Objective: a mean nearest-neighbour distance of 1.8975 Å ± 0.0003 Å for InAlN2 (P3m1), reached by adjusting the thickness of a film with (11-20) faces. Method: PET-MAD-S 1.6, run in UPET. Runs can only be made at the following settings: 5, 6.6, 8.3 and 9.9 Å.

A first run at 9.9 Å gives a value of 1.9168 Å. Setting 6.6 Å was chosen next. The first run, at the end of the available range, had given a value above the target, which leaves only settings on one side. The run with 6.6 Å gives 1.8974 Å. This agrees with the target within tolerance, which ends the search.